Pressure required for a target mean nearest-neighbour distance in ZrTaSiGe (Pmmm)

The question is which pressure brings the mean nearest-neighbour distance of ZrTaSiGe (Pmmm) to 2.6512 Å, with a tolerance of 0.0020 Å. It is answered with PET-MAD-S 1.6 calculations in UPET 0.3.1. The available settings are limited to 0, 4, 8 and 12 GPa.

The initial run is at 8 GPa. It gives 2.6165 Å. The next run uses 0 GPa and gives 2.6501 Å. It was chosen because the value so far is too low and pressure usually brings the atoms closer together. This meets the target within the tolerance. The search ends after two runs.